The question here is at which share of Hf replaced by Zr the volume per atom of HfWN2 (P-6) reaches 11.575 Å³, within 0.010 Å³. I answer it with calculations using PBEsol in VASP. Runs are possible only at the following settings: 0, 33.3, 66.7 and 100 %.

The run at 33.3 % comes out at 11.497 Å³. The value is too low, but one point does not show the direction. I try 0 % next, which gives 11.408 Å³.

The straight line through the two latest points crosses the target at roughly 62 %. At 66.7 %, the nearest setting, the value is 11.573 Å³. The result is within the tolerance, so no further runs are needed. The search took three runs in total.